You want to know which of 8 crystals that contain tellurium comes to a Young's modulus of 38.32 GPa, give or take 1.00 GPa. I work through them one at a time with PET-OMAD-S in UPET.

Here is the volume per atom for each candidate, as known from earlier calculations.

\begin{tabular}{lrr}
\hline
candidate & structure & volume per atom (Å³) \\
\hline
Cs2TeBr3Cl3 & Fmm2 & 33.87 \\
Zn6TeS5 & P31m & 20.50 \\
Zn4TeSe2S & P3m1 & 22.92 \\
ZnSnTe2 & R-3m & 26.39 \\
SrPdTe & I4\_1md & 26.47 \\
Cd8Te6SeS & Cm & 32.14 \\
La3TeS2 & I4/mmm & 27.40 \\
Zn4Te3S & Cc & 25.64 \\
\hline
\end{tabular}

Earlier results for crystals that contain tellurium show that those with a larger volume per atom mostly have a lower Young's modulus, and I use that to guide the choice.

For SrPdTe, the first candidate, the Young's modulus comes out at 60.24 GPa. That is too high, so I take a crystal with a larger volume per atom next: Cd8Te6SeS, whose volume per atom is 32.14 Å³. It gives 36.54 GPa. Too low, so I move to a smaller volume per atom. La3TeS2 has 27.40 Å³ and comes out at 44.23 GPa. I have no untried candidate left in the range that matters. The data and the search rule put the volume per atom of the wanted crystal between 27.40 Å³ and 32.14 Å³, yet every remaining crystal lies outside that window. Cd8Te6SeS comes closest with 36.54 GPa.